This section determines which biaxial strain in the (001) plane brings the Drude plasma energy of AlRu (CsCl type) to 7.817 eV within 0.010 eV, using PBE in VASP 6.6.1. Calculations are available only at -3, -2, -1 and 0 %.

Beginning at -1 %, the calculation returns 7.749 eV. This is too low, and a single run does not show which direction raises it, so a second run is made at -3 %. It gives 7.874 eV. A straight line through the previous two results crosses the target at about -2.1 %. Taking the nearest available setting, -2 %, yields 7.814 eV. This meets the target 7.817 eV within the tolerance, and no further run is needed.